Task: find the pressure that brings the maximum zone-centre phonon frequency without LO shift of H15C14SO (P-1) to 3193 cm⁻¹. The result may deviate by 2 cm⁻¹. We compute with r2SCAN+D3(BJ) in the unnamed code. Only the following settings can be computed: 0, 1, 2 and 4 GPa.

First run: at 1 GPa, the value is 3206 cm⁻¹.
The result exceeds the target. We need a second point to see the trend. At 4 GPa, the value is 3240 cm⁻¹.
A straight line through the last two runs reaches the target at about -0.1 GPa. The nearest available setting is 0 GPa. It gives 3193 cm⁻¹.
This is within the tolerance. The search ends.